The question was which share of N replaced by As brings the density of AlN (rock salt) to 4.731 g/cm³, give or take 0.030 g/cm³. I answered it with LDA runs in VASP 6.6.1. The calculations can only be done at 0, 25, 50, 75 and 100 %, so those are the values to pick from.

The first run, at 75 %, gave 4.585 g/cm³. That is too low. One run doesn't tell which way to go, so I ran a second one at 50 %. It gave 4.455 g/cm³.

The last step moved away from the target. Next was 100 %, in the other direction. That gave 4.749 g/cm³. This lies within the tolerance of the target. The search took three runs. Between the runs, an interpolation puts exactly 4.731 g/cm³ near 97.3 %.